## Searching crystals that contain tungsten for a crystal with a chosen density

This search aims to find which of 10 crystals that contain tungsten reaches a density of 17.1 g/cm³, to within 0.3 g/cm³. The calculations use PET-OMAD-S in UPET, one crystal after another.

For every candidate, the mean atomic mass is known in advance and given in the following table.

```
candidate	structure	mean atomic mass (u)
W2MoN3	P3m1	84.3
NbWS4	Cmmm	67.5
AlW2N3	P3m1	72.8
NbRuW2O8	Cmmm	57.5
Hf2WMoSi8	Cmm2	71.8
W3Mo	P-1	161.9
W2MoS8O	Cmmm	61.3
LuWAs3	R-3c	116.7
NbWO5	Pmc2_1	51.0
TaW2Si6	Fmmm	79.7
```

Past results for crystals that contain tungsten suggest that a higher mean atomic mass mostly comes with a higher density. The search leans on that tendency when picking candidates. For LuWAs3, the first crystal tried, the result is 9.5 g/cm³. That is too low, so the next candidate should have a higher mean atomic mass: W3Mo, with 161.9 u. It gives 17.2 g/cm³. This is within the tolerance of the target value, so this crystal is the answer.